Biaxial strain in the (0001) plane required for a given volume per atom in MgZnSe2 (R3m)

The search determines the biaxial strain in the (0001) plane at which the volume per atom of MgZnSe2 (R3m) reaches 23.77 Å³ to within 0.03 Å³, using LDA calculations in GPAW 26.7.0. Values exist only at -0.75, 0, +0.75 and +1.5 %, with no intermediate settings.

The search starts at 0 %, with 23.31 Å³. The result is too low, and because stretching a crystal usually gives it more volume, the correction points toward +1.5 %. The run there gives 23.77 Å³. This meets the target of 23.77 Å³: at +1.5 % the value is 23.77 Å³, after two runs.